# Finding a target formation energy among crystals that contain tin

Sought here is a crystal among 10 crystals that contain tin with a formation energy of -2.693 eV/atom, within 0.100 eV/atom. Values come from PBEsol in CP2K, one candidate at a time.

Earlier calculations give the mean nearest-neighbour distance of each candidate:

| candidate | mean nearest-neighbour distance (Å) |
|---|---|
| Cd2AgSn (F-43m) | 3.056 |
| SiSn3 (P-4m2) | 2.720 |
| HfSnPb2O6 (P4mm) | 2.149 |
| LiCdAuSn (F-43m) | 2.925 |
| SiGe5Sn4 (R3m) | 2.599 |
| CuSn (NiAs type) | 2.625 |
| Si3SnO8 (P3m1) | 1.640 |
| Mg2HfSnO6 (R3) | 2.043 |
| SiGe2Sn (P3m1) | 2.515 |
| ZrHf2SnO8 (I-42m) | 2.037 |

For crystals that contain tin, a larger mean nearest-neighbour distance has mostly gone with a higher formation energy in earlier results. The choice is guided by that.

A first calculation, for SiGe2Sn, returns 0.123 eV/atom.

Above target, so the search moves to a smaller mean nearest-neighbour distance: ZrHf2SnO8 at 2.037 Å gives -3.079 eV/atom.

Drawing a straight line through the last two points suggests a mean nearest-neighbour distance of roughly 2.095 Å, so Mg2HfSnO6 (2.043 Å) is next. It gives -2.656 eV/atom.

That matches the target of -2.693 eV/atom, so this is the crystal the search was looking for. Total: three runs.